This search looked for a crystal among 11 crystals that contain cadmium whose shear modulus was 16.29 GPa to within 0.80 GPa. Each candidate was calculated separately with PBE in VASP 6.6.1.

Earlier calculations had already given formation energy for every candidate. These values are listed below.

```
candidate     structure  formation energy (eV/atom)
Zn2CdTeS2          Imm2                       −0.59
Mg4CdO5            Immm                       −2.32
CsRbCd2F6         Fm-3m                       −2.45
MgCdTe2             R3m                       −0.67
NaGaCd2           F-43m                       −0.04
CdPbF4           P4/mmm                       −2.27
ZnCd3Te2Se2        Fmm2                       −0.53
Li2LaCd         Heusler                       −0.10
ZnBeCdS3           P3m1                       −0.73
Zn4CdS5           I-4m2                       −0.76
LiCd3        Cu3Au type                       −0.16
```

For crystals that contain cadmium, earlier results indicated that shear modulus mostly fell as formation energy rose, with a higher formation energy giving a lower shear modulus. Candidates were chosen accordingly.

The first candidate was Zn4CdS5, with a shear modulus of 28.40 GPa.

The value was too high. The search moved to a higher formation energy with LiCd3 (−0.16 eV/atom), which gave 12.74 GPa.

The result was below the target, so the next candidate had a lower formation energy. This was ZnCd3Te2Se2 (−0.53 eV/atom), which gave 16.09 GPa.

With a result within the tolerance around the target of 16.29 GPa, this crystal was taken as the match after three runs.